The biaxial strain in the (001) plane at which NiCu (P4/mmm) reaches a target minimum optical phonon frequency

For NiCu (P4/mmm), the biaxial strain in the (001) plane is to be found at which the minimum optical phonon frequency comes to 192.52 cm⁻¹ ± 0.50 cm⁻¹. Each setting is calculated with PET-OMat-S in UPET 0.3.1. We can perform runs at -2.4, -1.6, -0.8 and 0 %, but at no other settings.

Starting at 0 %, the result is 198.40 cm⁻¹. The value obtained at the extreme setting used first is too high. This leaves only the settings on one side to be examined, beginning with −1.6 %, for which the calculation gives 192.54 cm⁻¹. The deviation from the target is now within the tolerance. The search therefore ends after two runs.